# Screening crystals that contain cobalt for a target net spin moment per atom

The search covers 13 crystals that contain cobalt, with the goal of a net spin moment per atom of 0.261 μB within 0.030 μB. One candidate at a time is calculated with PBE, run in CP2K. Earlier calculations provide the density of states near the Fermi level for every candidate. These values are collected in the following table.

| candidate | DOS within 0.2 eV of the Fermi level (states/eV per atom) |
|---|---|
| CsCoCl3 (P6_3/mmc) | 0.7 |
| Co3PbN (Pm-3m) | 0.6 |
| HfCo (CsCl type) | 0.5 |
| TiAlCoNi (P4mm) | 0.7 |
| MnAlCoSn (F-43m) | 0.5 |
| CoSnN2 (P3m1) | 0.4 |
| CoAg (CsCl type) | 1.2 |
| CoCu (C2/m) | 0.9 |
| CoSi (CsCl type) | 0.7 |
| CoRuSi2 (P2_1) | 0.3 |
| CoNi2Pd (C2/m) | 1.2 |
| CoIrSiGe (Pmm2) | 0.5 |
| Ga2FeCo (Pmc2_1) | 0.8 |

Earlier results for crystals that contain cobalt show that those with a higher density of states near the Fermi level mostly have a larger net spin moment per atom. This trend guides the choice of the next candidate.

The search starts with CoSi. Its calculated net spin moment per atom is 0.351 μB. Since the last result is too high, Co3PbN is chosen next for its lower density of states near the Fermi level of 0.6 states/eV per atom. The calculation gives 0.790 μB. Against the rule of thumb, Co3PbN gave a value further from the target. The density of states near the Fermi level alone does not decide the outcome, and the search goes on. As the result exceeds the target, we turn to a crystal with a lower density of states near the Fermi level, namely CoRuSi2 (0.3 states/eV per atom), which yields 0.241 μB. Its result matches the target of 0.261 μB within the tolerance, so the search stops after three runs with this crystal.